Question: at which thickness of a film with (111) faces does the band gap of CdF2 (fluorite) reach 5.04 eV, within 0.01 eV? The answer is obtained from HSE06@PBE calculations in GPAW. The calculations used structures previously relaxed with PBE. Calculations are available only at 9.5, 12.7, 15.8 and 19 Å.

Run 1: 12.7 Å, result 5.07 eV.

Too high, and with a single point the direction is undetermined. A second run at 19 Å yields 5.02 eV.

With the target between the values at 12.7 Å and 19 Å, the next setting is 15.8 Å, giving 5.04 eV.

The deviation from the target 5.04 eV is within the tolerance, so the search stops here.

Below, each run described above appears in the order it was made.

```
thickness (Å)  band gap (eV)
12.7                    5.07
19                      5.02
15.8                    5.04
```